## Target maximum gap near the Fermi level for PbCl2 (sheet): search over share of Cl replaced by Te

Calculations with PBEsol in VASP are used to determine the share of Cl replaced by Te at which the maximum gap near the Fermi level of PbCl2 (sheet) equals 2.117 eV, within 0.040 eV. Runs can be performed at 0, 4.17, 7.14 and 12.5 %, and at no other setting.

A first calculation at 4.17 % gives 2.338 eV. The result exceeds the target. To establish the direction, a second run is made at 0 %. It gives 2.962 eV. The direction of the last step was wrong. Reversing it, the next run at 7.14 % gives 2.308 eV. Not far enough yet, though in the right direction. At 12.5 %, further along, the result is 2.136 eV. This is within the tolerance, and the search was stopped after four runs.